To find a crystal with a surface energy of 1.493 J/m² (within 0.080 J/m²) among 15 films that contain tungsten, I ran PBEsol calculations in VASP, one candidate after another.

Earlier calculations already give us the mean nearest-neighbour distance for every candidate, listed here:

| candidate | crystal structure | film | mean nearest-neighbour distance (Å) |
|---|---|---|---|
| TiWSi4(010) | Amm2 | 8.4 Å | 2.524 |
| WMo2Si6(001) | C222 | 6.6 Å | 2.520 |
| WSi2(110) | I4/mmm | 9.1 Å | 2.523 |
| WO2(001) | rutile | 5.3 Å | 1.907 |
| NiPtW(010) | Imm2 | 9.4 Å | 2.583 |
| TaWO4(010) | Cmmm | 10.6 Å | 1.967 |
| ZrWC2(11-20) | P-6m2 | 9.1 Å | 2.127 |
| W3Si4Ge2(001) | C2/m | 9.0 Å | 2.539 |
| WSnO4(100) | Cmmm | 10.2 Å | 1.944 |
| WAs(110) | I4_1md | 7.1 Å | 2.488 |
| TaW3(110) | Fm-3m | 9.0 Å | 2.685 |
| TaW(100) | C2/m | 11.2 Å | 2.689 |
| Nb2WMo2(0001) | R-3m | 9.2 Å | 2.619 |
| VWSi4(010) | Cmmm | 15.6 Å | 2.528 |
| TaWN2(100) | Imm2 | 5.8 Å | 2.090 |

I chose candidates with one trend in mind: in earlier results for films that contain tungsten, those with a larger mean nearest-neighbour distance tend to have a higher surface energy.

1. ZrWC2(11-20) was calculated first and gave a surface energy of 2.708 J/m².
2. With the result too high, I turned to WO2(001), which has a smaller mean nearest-neighbour distance (1.907 Å), and obtained 1.548 J/m².

This crystal fits the target, so no further candidates needed checking.